## Finding the strain along [001] under uniaxial stress that gives Cs2MgH2F2 (I4/mmm) the uniaxial stress we want

Which strain along [001] under uniaxial stress gives Cs2MgH2F2 (I4/mmm) a uniaxial stress of -0.53 GPa, to within 0.09 GPa? We find out by calculating with PBEsol in VASP. The settings we can actually compute are -3, -1.5, +1.5 and +3 %, and that is the full list.

Our first try is at +1.5 %, and it comes out at 0.42 GPa. Right now we are too high. Here the physics helps: more stretching needs more tensile stress. That points us to -3 %, which gives -1.15 GPa. The linear estimate from the last two runs puts the target at about -1.2 %. So we go to -1.5 %, the nearest setting we have, which gives -0.52 GPa. That falls inside the tolerance around the target, and we are done after three runs.